Which of the crystals of two elements has the wanted bulk modulus

Among 10 crystals of two elements, we look for one whose bulk modulus is 168 GPa, to within 7 GPa. Each candidate is calculated separately with MACE-MPA-0, using MACE.

For reference, we list the volume per atom of each candidate. These values come from earlier calculations.

| candidate | volume per atom (Å³) |
|---|---|
| ThNi2 (P6/mmm) | 18.33 |
| TiRu (CsCl type) | 14.56 |
| SnTe (rock salt) | 32.72 |
| NaBi3 (Cu3Au type) | 30.56 |
| SiSn (P-6m2) | 27.63 |
| HfS (WC type) | 17.16 |
| CuAu7 (Fm-3m) | 17.46 |
| BaCa3 (Fm-3m) | 46.38 |
| FePd4 (R-3m) | 14.94 |
| AlN (P6_3/mmc) | 9.88 |

In earlier results for crystals of two elements, crystals whose volume per atom is larger mostly have a bulk modulus that is lower. This gives us a reasonable order in which to try the candidates.

We start the search with NaBi3 and obtain 42 GPa. The result is below the target. We therefore choose a candidate with a smaller volume per atom, namely TiRu at 14.56 Å³, and obtain 232 GPa. A linear estimate gives a volume per atom of about 19.95 Å³. Among the remaining candidates, ThNi2 comes closest at 18.33 Å³. It gives 109 GPa. The last two results give a linear estimate. The target should lie at a volume per atom of about 16.52 Å³. Among those left, HfS is closest at 17.16 Å³. It yields 164 GPa. Since this falls within the tolerance, this crystal is the answer, found after four runs.